The goal is a maximum zone-centre phonon frequency without LO shift of 1367.03 cm⁻¹, within 30.00 cm⁻¹. There are 13 crystals of space group R-3 that contain oxygen to choose from, and each is calculated with MACE-MPA-0 in MACE 0.3.16 only when needed.

Known from earlier calculations, the mean nearest-neighbour distance of each candidate is given in the following table.

```
candidate,mean nearest-neighbour distance (Å)
La2ZnSiO6,1.97
TiHgB2O6,1.55
Na2NbBiO6,2.09
Ba2LaTaO6,2.21
ZrZnB2O6,1.54
La2ScAlO6,2.04
ZrCdO3,2.12
Sc3AlO6,2.00
Li2MgC2O6,1.50
La2VCrO6,2.09
La2PtGeO6,2.06
MgHgC2O6,1.49
La2YGaO6,2.12
```

Earlier results for crystals of space group R-3 that contain oxygen show that those with a larger mean nearest-neighbour distance mostly have a lower maximum zone-centre phonon frequency without LO shift, and this guides the choice.

We start with La2ScAlO6. Its maximum zone-centre phonon frequency without LO shift comes out as 677.86 cm⁻¹. That is too low, so the next candidate should have a smaller mean nearest-neighbour distance: MgHgC2O6, with 1.49 Å. It gives 1356.19 cm⁻¹. Here the search ends, since this is the crystal we wanted.